Searching among crystals that contain zinc for a wanted maximum zone-centre phonon frequency without LO shift

There are 10 crystals that contain zinc to choose from. The target is a maximum zone-centre phonon frequency without LO shift of 144.89 cm⁻¹, with a tolerance of 20.00 cm⁻¹. The candidates are calculated one after another with PBEsol in VASP.

The table below lists the mean nearest-neighbour distance of each candidate. These values come from earlier calculations.

```
candidate    structure  mean nearest-neighbour distance (Å)
ZnCd3Se2S2        Cmm2                                 2.45
ZnSe          P4_2/mnm                                 2.42
ZnBe3O4          I-42m                                 1.70
ZnSiCS            P3m1                                 2.03
Mg2ZnCd2Te5        R3m                                 2.74
ZrZnCu2        Heusler                                 2.65
ZnAg2Ge          F-43m                                 2.79
KZnBi           P4/nmm                                 3.07
Zn3HgSeS3          R3m                                 2.37
ZnSnO2        I4_1/amd                                 2.07
```

The choice of candidate follows earlier results. For crystals that contain zinc, the maximum zone-centre phonon frequency without LO shift mostly falls as the mean nearest-neighbour distance rises. I started with ZrZnCu2. The calculation gives 223.90 cm⁻¹. The last result is above the target. So I looked for a larger mean nearest-neighbour distance. Mg2ZnCd2Te5 has a mean nearest-neighbour distance of 2.74 Å and gives 277.13 cm⁻¹. The result for Mg2ZnCd2Te5 is further from the target than before. The rule of thumb predicted the opposite. So the mean nearest-neighbour distance does not explain everything. The search continues from here. Since the value is too high, the search moves to a larger mean nearest-neighbour distance. The next candidate is KZnBi, with 3.07 Å. It gives 152.89 cm⁻¹. The target of 144.89 cm⁻¹ is met within the tolerance. The search over crystals took three runs.